**Determining the strain along [0001] under uniaxial stress needed for a given band gap of Si3N4 (P31c)**

This section shows how the strain along [0001] under uniaxial stress needed for a band gap of 5.962 eV in Si3N4 (P31c) can be found by calculation. We accept a deviation of 0.030 eV and use HSE06@PBE in GPAW. It should be mentioned that the crystal structures were taken from an earlier relaxation with PBE. The available settings are limited to -2.4, -1.2, 0, +1.2 and +2.4 %, and the answer must be sought among these.

We begin at +1.2 % and obtain 6.238 eV. Because the value is too high and one run gives no sense of direction, we make a second run, at 0 %. This gives 6.098 eV.

Assuming a straight line through the two most recent points, we expect the target at about -1.2 %. The run at -1.2 %, the nearest available setting, gives 5.947 eV. This is within the tolerance of the target, so the search ends here after three runs.